The goal is to find, among 12 crystals of space group Im-3m, one with a density of 3.22 g/cm³ ± 0.50 g/cm³. Each candidate is calculated with r2SCAN in VASP 6.6.1. The table below lists the known mean atomic mass for every candidate.

```json
[
  {"candidate": "K4Mg3NiF12", "mean atomic mass (u)": 25.80},
  {"candidate": "Ta7Ag", "mean atomic mass (u)": 171.81},
  {"candidate": "In7Pd3", "mean atomic mass (u)": 112.30},
  {"candidate": "Ga7Pt3", "mean atomic mass (u)": 107.33},
  {"candidate": "ZrV3Rh12", "mean atomic mass (u)": 92.44},
  {"candidate": "Au4Pt", "mean atomic mass (u)": 196.59},
  {"candidate": "Ca3Au8", "mean atomic mass (u)": 154.18},
  {"candidate": "AgSe3", "mean atomic mass (u)": 86.20},
  {"candidate": "In7Pt3", "mean atomic mass (u)": 138.90},
  {"candidate": "V3Rh12Sb", "mean atomic mass (u)": 94.34},
  {"candidate": "Al4Ni3Ag", "mean atomic mass (u)": 48.98},
  {"candidate": "Ca12Si3SnO4", "mean atomic mass (u)": 37.39}
]
```

In earlier results for crystals of space group Im-3m, the density is mostly higher where the mean atomic mass is higher. The search relies on this within these crystals.

The first candidate is Al4Ni3Ag, with a density of 6.36 g/cm³.

Above the target, so the search turns to a lower mean atomic mass. K4Mg3NiF12, at 25.80 u, yields 3.40 g/cm³.

This is the crystal the search was looking for.